The aim is to find which of 12 crystals that contain selenium has a band gap of 0.58 eV, within 0.04 eV. The band gap is calculated for one candidate at a time with SCAN in GPAW 26.7.0. Before these calculations, the structures had been relaxed with r2SCAN.

The following table gives the known mean atomic mass of every candidate.

| candidate | mean atomic mass (u) |
|---|---|
| HfTiSe4 (P2_1/m) | 90.4 |
| ZnPbSeS (P4/mmm) | 95.9 |
| ZrZnCu2Se4 (I-42m) | 74.9 |
| GaInSe2 (I222) | 85.6 |
| MnSe (zinc blende) | 67.0 |
| KNbSe3 (R3m) | 73.8 |
| SnSe (rock salt) | 98.8 |
| Cd4TeSe3 (Pm-3m) | 101.8 |
| MnBeSe2 (P-4m2) | 55.5 |
| HgPbSeS (P4/mmm) | 129.7 |
| NbCu3Se4 (I-42m) | 74.9 |
| Na2LiTaSe3S (Cm) | 62.9 |

The choice was guided by a trend found in earlier results for crystals that contain selenium: where the mean atomic mass is higher, the band gap is mostly smaller.

For the first candidate, KNbSe3, the band gap comes out as 0.32 eV.

To raise the result, a candidate with a lower mean atomic mass is selected: MnSe (67.0 u), giving 0.57 eV.

As the result lies within the tolerance, the search ended with this crystal.